# Screening films that contain oxygen by ionisation energy

The target is an ionisation energy of 4.44 eV, with a tolerance of 0.07 eV. There are 12 films that contain oxygen to choose from. Each ionisation energy comes from a vdW-DF-C09 calculation in SIESTA. Geometries were taken from a PBE relaxation done beforehand. For reference, the table gives the band gap of all candidates. The numbers are from earlier calculations.

| candidate | crystal structure | film | band gap (eV) |
|---|---|---|---|
| CrAuO2(11-20) | R-3m | 9.1 Å | 0.2 |
| LaTaO4(010) | Cmc2_1 | 15.0 Å | 3.2 |
| ZrTiO4(001) | P2/c | 7.7 Å | 2.4 |
| CdSn2O3(100) | C2/m | 9.1 Å | 1.5 |
| TaNO(001) | P2_1/c | 5.2 Å | 1.7 |
| BaFe2P2O8(100) | P-1 | 8.1 Å | 0.3 |
| Cu2O(111) | Pn-3m | 7.5 Å | 0.6 |
| Sr2ZrTiO6(100) | I4/m | 8.5 Å | 2.9 |
| HfO2(001) | rutile | 14.6 Å | 3.5 |
| Mg3Si3Se2O7(001) | – | 7 Å, Se at the surface | 1.0 |
| BaSrHf2O6(100) | I-42m | 11.7 Å | 3.7 |
| Mg3Si3S2O7(001) | – | 7 Å, S at the surface | 1.6 |

For films that contain oxygen, earlier data link band gap and ionisation energy. A larger band gap mostly comes with a higher ionisation energy. The search follows this link. The search starts with BaSrHf2O6(100). The result is 5.62 eV. The value exceeds the target. The search moves to a smaller band gap. CdSn2O3(100) has 1.5 eV and gives 4.45 eV. This crystal meets the target. No further candidates were checked.